Which of 12 films that contain sodium has an ionisation energy of 7.0 eV, to within 0.2 eV? The ionisation energy is obtained candidate by candidate from LDA calculations in SIESTA. The band gap of every candidate is known from earlier calculations and is given in the following table.

\begin{tabular}{lrrr}
\hline
candidate & crystal structure & film & band gap (eV) \\
\hline
Na3Ag2Cl5(001) & – & 14 Å, Ag at the surface & 1.8 \\
Na3Bi(0001) & P6\_3/mmc & 9.6 Å & 0.2 \\
NaSnP(11-20) & P6\_3mc & 3.8 Å & 0.7 \\
Na3P(0001) & P6\_3/mmc & 4.4 Å & 0.7 \\
NaTlF2(11-20) & R-3m & 5.2 Å & 2.3 \\
NaBiF4(11-20) & R-3m & 4.0 Å & 4.2 \\
Na3Li2Cl5(001) & – & 14 Å, Li at the surface & 5.0 \\
NaAlSeS(11-20) & R3m & 16.2 Å & 1.8 \\
Na2Te(111) & antifluorite & 8.4 Å & 2.4 \\
Na2AgCl3(001) & – & 8 Å, Na at the surface & 2.2 \\
NaCl(001) & – & 14 Å, Na at the surface & 5.1 \\
NaH(110) & rock salt & 6.8 Å & 2.8 \\
\hline
\end{tabular}

In earlier work on films that contain sodium, crystals with a larger band gap were mostly found to have a higher ionisation energy. The search uses this tendency to select candidates.

1. The initial calculation, for NaTlF2(11-20), yields 4.9 eV.
2. A result below the target calls for a crystal with a larger band gap. The next candidate, NaBiF4(11-20) (4.2 eV), gives 6.9 eV.

This crystal thus meets the target of 7.0 eV within the tolerance and ends the search after two runs.